The question considered is which strain along [001] under uniaxial stress brings the band gap of YTaGe2O8 (I-4m2) to 3.33 eV, with a tolerance of 0.02 eV. It is answered by PBEsol calculations in CP2K 2026.2. The search is restricted to the computed settings, namely 0, +1.5, +3 and +4.5 %.

A first calculation at 0 % gives 3.45 eV. A value that is too high at the outermost setting leaves only one direction open. This was the outcome of the first run, and the search continued with +1.5 %, which gave 3.33 eV. As the result falls within the tolerance, the search is complete.